## Setting the density of Nb2AsP (Imm2) by varying the biaxial strain in the (001) plane

We search for the biaxial strain in the (001) plane that sets the density of Nb2AsP (Imm2) to 7.35 g/cm³ within 0.01 g/cm³. Each run uses PET-OMAD-S in UPET. Calculations are available only at -1, 0, +1 and +2 %.

We start at 0 %. This gives 7.39 g/cm³.

The result to date is too high. The next step follows from the fact that stretching a crystal usually lowers its density. Setting +2 % gives 7.25 g/cm³.

A linear estimate places the target near +0.6 %. The closest available setting is +1 %. The run gives 7.32 g/cm³.

Between 0 % and +1 %, two neighbouring settings, the result passes the target of 7.35 g/cm³. Both results lie outside the tolerance. With 7.32 g/cm³, +1 % is the closer of the two. The target would be reached at roughly +0.6 % on a straight line.

The following table records each run in the sequence in which it was carried out.

```
strain (%)  density (g/cm³)
0                      7.39
2                      7.25
1                      7.32
```